# Finding the share of Zn replaced by Cd that gives Zn4SeS3 (Amm2) a chosen volume per atom

The aim here is to find the share of Zn replaced by Cd at which the volume per atom of Zn4SeS3 (Amm2) comes to 24.7 Å³, within 0.3 Å³. Each step is an r2SCAN calculation run in the unnamed code. Calculations are available only at 0, 25, 50, 75 and 100 %, so the answer has to be one of these settings.

The first run, at 25 %, gives 21.7 Å³.

We are below the target, but one result is not enough to fix the direction. A run at 0 % gives 20.3 Å³.

From a straight line through the two latest points, the target should lie at roughly 79 %. A run at 75 %, the nearest setting to this, yields 24.7 Å³.

That is close enough to 24.7 Å³, and the search stops after three runs.